Among 10 sheets that contain bismuth, I want one whose ionisation energy is 5.38 eV, within 0.05 eV. I run r2SCAN+D3(BJ) in GPAW, one candidate after another. Known mean nearest-neighbour distances of the candidates, from earlier calculations:

| candidate | form | mean nearest-neighbour distance (Å) |
|---|---|---|
| SrBiS2F | 2 layers | 2.55 |
| Bi2TeSe2 | 2 layers | 2.94 |
| Bi2S3 | parallel, S over Bi | 2.77 |
| BiSbTe3 | single layer | 3.05 |
| Bi2Se3 | single layer | 2.89 |
| Bi2Te2S | parallel, Te over S | 3.01 |
| BiSbTeSe2 | 2 layers | 2.90 |
| BiClO | 2 layers | 2.56 |
| Bi2Te3 | 2 layers | 3.09 |
| BiSbTe2Se | single layer | 2.97 |

My choice follows earlier results for sheets that contain bismuth, in which the ionisation energy is mostly lower where the mean nearest-neighbour distance is larger. Starting with Bi2TeSe2: 5.81 eV. That is above the target. Next is BiSbTe3, with a larger mean nearest-neighbour distance of 3.05 Å. Result: 5.32 eV. A linear estimate gives a mean nearest-neighbour distance of about 3.04 Å. Among the remaining candidates, Bi2Te2S is closest with 3.01 Å. It gives 5.39 eV. This crystal fits, which ends the search.